Among 16 films with (010) faces, which one has an ionisation energy of 9.5 eV to within 0.2 eV? I find out by calculating candidates one by one with HSE06@PBE, in GPAW 26.7.0. The structures used here had been relaxed beforehand with PBEsol, not with the method of the calculations themselves.

I list the band gap of each candidate as found in earlier calculations.

```
candidate,crystal structure,film,band gap (eV)
SiO2(010),Pna2_1,14.1 Å,5.68
Si2Ge2Cl(010),–,"13 Å, H-capped, Cl at the surface",0.91
CaF2(010),Pnma,3.6 Å,9.71
SrSnO2(010),P2_1/m,6.6 Å,3.02
NaLiSb2Se4(010),Cm,14.3 Å,0.58
SnSiO4(010),Cmmm,6.4 Å,3.33
LiLa2TaO6(010),P2_1/c,11.5 Å,5.16
GaIn4AsP4(010),Cm,4.1 Å,2.31
Al3SbAsP(010),Cm,6.1 Å,0.76
SrSnS3(010),Pnma,7.7 Å,1.92
GaAgSeS(010),Cc,12.3 Å,2.34
ZnCl2(010),Pna2_1,11.7 Å,5.17
Al5As4P(010),Cm,6.0 Å,0.93
MgZnO2(010),–,"11 Å, Mg at the surface",3.49
MgCdSnO4(010),–,"10 Å, Mg at the surface",2.71
Ga3InAs2P2(010),Cm,6.0 Å,0.93
```

For films with (010) faces, earlier results show that a higher ionisation energy mostly comes with a larger band gap. This guides my choice among the candidates.

The first candidate is MgCdSnO4(010), and its ionisation energy comes out as 7.8 eV. Since the result lies below the target, I choose a candidate with a larger band gap. It is LiLa2TaO6(010) (5.16 eV), and the result is 6.7 eV. This goes against the rule: LiLa2TaO6(010) lies further from the target than before. So band gap alone does not settle the matter, and I continue. To bring the value up I take CaF2(010), whose band gap of 9.71 eV is larger. It yields 11.0 eV. That is too high, so I turn to a crystal with a smaller band gap: SiO2(010), whose band gap is 5.68 eV. It gives 9.4 eV. So this is the crystal the search was meant to find.